Using LDA in VASP 6.6.1, we calculate the volume per atom of 12 crystals of space group P-4m2 one at a time until one reaches 20.78 Å³, within 0.80 Å³.

Below we list the mean atomic mass of the candidates, known beforehand.

```
candidate   mean atomic mass (u)
CdSiN2                        42
Ta2H                         121
GaCuSe2                       73
MgGeSb2                       85
GaAlAs2                       62
HgCdSe2                      118
CdP2C                         47
La2Bi2S4OF                    86
GaAlN2                        31
MgSnSb2                       97
ZnSn2N2                       66
TlAgS2                        94
```

The choice follows a trend seen in earlier results for crystals of space group P-4m2. Those with a higher mean atomic mass mostly have a larger volume per atom.

We start with ZnSn2N2, whose volume per atom comes out at 16.81 Å³.

Too low. A higher mean atomic mass should help, so we try MgGeSb2 (85 u) and get 30.26 Å³.

Linear estimate: a mean atomic mass of about 72 u. Among the remaining crystals, GaCuSe2 (73 u) comes nearest, and its result is 20.90 Å³.

So this is the crystal we want. The search takes three runs in total.